### Finding a target formation energy among crystals of space group I4/mmm

Finding which of the 14 crystals of space group I4/mmm has a formation energy of -0.417 eV/atom, within 0.100 eV/atom, meant calculating the candidates one after the other, which I did with LDA in SIESTA 5.4.2.

The following table gives the mean nearest-neighbour distance of all the candidates, as found in earlier calculations.

\begin{tabular}{lr}
\hline
candidate & mean nearest-neighbour distance (Å) \\
\hline
Zr2Hf3N5 & 2.23 \\
Sn3TeS2 & 2.86 \\
Cs2FeCl4 & 2.70 \\
Cd3Br4F2 & 2.39 \\
Zn2Sn3S5 & 2.51 \\
Ni8Cu2Ag2SnSb3 & 2.55 \\
Ru2MoSi6 & 2.51 \\
Ca2CuCl2O2 & 2.28 \\
V2Al & 2.53 \\
SrLi2Nb2O7 & 2.02 \\
SnPb2Se3 & 3.00 \\
Na2Mg5Sn3 & 2.96 \\
Li2MgNb2O7 & 2.00 \\
AlSe & 2.49 \\
\hline
\end{tabular}

Earlier results for crystals of space group I4/mmm show that those with a larger mean nearest-neighbour distance mostly have a higher formation energy, and I used this to guide the choice. My first choice was Ca2CuCl2O2, and its formation energy turned out to be -2.462 eV/atom. This was too low, which called for a larger mean nearest-neighbour distance. I chose Sn3TeS2 at 2.86 Å, and the result was -0.480 eV/atom. That matches -0.417 eV/atom, so this crystal is the one the search was after.